Screening of crystals that contain selenium for a target minimum direct gap

From 11 crystals that contain selenium, a crystal with a minimum direct gap of 2.4 eV, within 0.1 eV, was sought. Each candidate was calculated individually with rev-vdW-DF2 in VASP.

Values of the mean nearest-neighbour distance from earlier calculations are given for all candidates in the table that follows.

| candidate | structure | mean nearest-neighbour distance (Å) |
|---|---|---|
| Ge2SnTe2Se | P3m1 | 2.8657 |
| SnPbSe2 | Amm2 | 2.7969 |
| Pb2SeS | Pmn2_1 | 2.9867 |
| Ge3SnSe3S | R3m | 2.7095 |
| AlSe | C2/m | 2.4773 |
| Sc2TeSe2 | R-3m | 2.7005 |
| WMo3Se7S | P3m1 | 2.5205 |
| W2MoSe2S4 | Cm | 2.4385 |
| In2SeS | P-6m2 | 2.6078 |
| HSe | P4_12_12 | 1.5082 |
| Sb4Te4SeS | Cm | 2.9191 |

Earlier results for crystals that contain selenium showed that those with a larger mean nearest-neighbour distance mostly had a smaller minimum direct gap. This guided the choice of candidates.

The first candidate was W2MoSe2S4, for which the minimum direct gap came out as 1.3 eV. The value was below the target. A crystal with a smaller mean nearest-neighbour distance, HSe at 1.5082 Å, was calculated next and yielded 2.4 eV. This matched the target of 2.4 eV within the tolerance, so this crystal was the one being looked for.